For YSc2Al2InN6 (C2), we want to find the strain along [010] under uniaxial stress at which the minimum direct gap comes to 2.458 eV, within 0.005 eV. We answer this with calculations using rSCAN in VASP. The crystal structures used here were relaxed beforehand with a different method, PBE. Only the following settings are open to us for calculations: -1.6, -0.8, 0, +0.8 and +1.6 %. Any answer must come from one of these.

As a starting point we choose 0 %, and the calculation gives 2.431 eV. This is too low. From one run alone we cannot tell which way to move, so a second run is made at −1.6 %. It gives 2.481 eV. A straight line through the last two runs reaches the target at about −0.86 %. The nearest setting available is −0.8 %, and it gives 2.458 eV. This is within the tolerance, so we stop. In total the search needed three runs.